The band gap across crystals that contain indium and how to hit a target

We search 10 crystals that contain indium for a band gap of 2.44 eV, within 0.10 eV, calculating one candidate after another with AM05 as implemented in Quantum ESPRESSO 7.5. The structures used here come from a prior relaxation with r2SCAN.

We already know the mean atomic mass of each candidate, collected in the table below.

| candidate | structure | mean atomic mass (u) |
|---|---|---|
| HfIn4Si2GeO14 | Cm | 45.03 |
| Ga2InN3 | R3 | 49.38 |
| InNi2Cu | F-43m | 73.94 |
| InSe | rock salt | 96.90 |
| Li2In2SeS3 | C2 | 52.33 |
| GaIn2SbAs2 | Imm2 | 95.16 |
| AlInAsP | Cm | 61.92 |
| InSb | wurtzite | 118.29 |
| In2Ag2SeS3 | C2 | 77.57 |
| La2ScInO6 | Fm-3m | 53.36 |

Earlier work on crystals that contain indium suggests a helpful rule for them: where the mean atomic mass is higher, the band gap is mostly smaller. This guides the choice.

1. The first candidate is In2Ag2SeS3, with a band gap of 0.25 eV.
2. The last result is too low, which points to a crystal with a lower mean atomic mass. For HfIn4Si2GeO14, with 45.03 u, we get 2.46 eV.

It therefore matches the target of 2.44 eV, and the search is complete.